Choice of pressure for a required lattice parameter b in AlGaBN3 (Cm)

We need the pressure that brings the lattice parameter b of AlGaBN3 (Cm) to 2.787 Å, within 0.002 Å. Runs are made with LDA in CP2K 2026.2. We can run at 0, 4, 8 and 16 GPa and at no other setting.

First run, at 0 GPa: 2.800 Å. It is known that pressure usually shortens the lattice parameters. The value is too high, so 4 GPa is the next setting. It gives 2.786 Å. This falls within the tolerance, and the search is done.